Using BLYP in Quantum ESPRESSO 7.5, we calculate the minimum direct gap of one candidate at a time, looking among 12 crystals of two elements for one that gives 0.99 eV within 0.20 eV. The geometry of each crystal comes from an earlier relaxation with r2SCAN, a separate method. The table below gives the mean atomic mass of each candidate, which we know beforehand.

| candidate | structure | mean atomic mass (u) |
|---|---|---|
| HfO2 | P2_1/c | 70 |
| AlN | wurtzite | 20 |
| MgTe | R3m | 76 |
| B2O3 | Cmc2_1 | 14 |
| MgTe | NiAs type | 76 |
| TlS | I4/mcm | 118 |
| SiGe | I2_12_12_1 | 50 |
| SiSn | I2_12_12_1 | 73 |
| MgTe | wurtzite | 76 |
| Si11Sn | Cm | 36 |
| KCl | rock salt | 37 |
| AlN | rock salt | 20 |

Among crystals of two elements, earlier results show that the minimum direct gap is mostly smaller when the mean atomic mass is higher. This guides our choice of candidate.

To begin, we take MgTe (R3m), which gives 2.56 eV. We are above the target, so we go to TlS, whose mean atomic mass of 118 u is higher. This gives 1.07 eV. This crystal matches the target closely enough, and the search is complete.